Which of 10 crystals of three elements has a longitudinal speed of sound of 4.31 km/s, within 0.20 km/s? Candidates are calculated one by one, using MACE-MPA-0 in MACE 0.3.16.

Known values of mean atomic mass for the candidates are as follows.

| candidate | structure | mean atomic mass (u) |
|---|---|---|
| ZnNiBi2 | P-3m1 | 136 |
| AlGaAu | half-Heusler | 98 |
| SrPbO2 | P-3m1 | 82 |
| Si3Sn9O16 | C222 | 50 |
| GeSnS2 | Cm | 64 |
| SrPbSe2 | R-3m | 113 |
| Ge3Sn3N8 | Imm2 | 49 |
| ScGaN2 | P4/mmm | 36 |
| AlGa3S6 | R3 | 43 |
| Al3InO6 | R32 | 29 |

Past results for crystals of three elements suggest that a higher mean atomic mass mostly means a lower longitudinal speed of sound, and this is used to guide the search.

1. AlGa3S6 was calculated first and gives 5.57 km/s.
2. Since the value is too high, the search moves to a higher mean atomic mass and takes GeSnS2 (64 u), which yields 3.43 km/s.
3. The straight line through the two latest results meets the target at a mean atomic mass of about 55 u. Among the remaining crystals Si3Sn9O16, with 50 u, is closest, and its result is 4.25 km/s.

That identifies the crystal sought. The search is complete after three runs.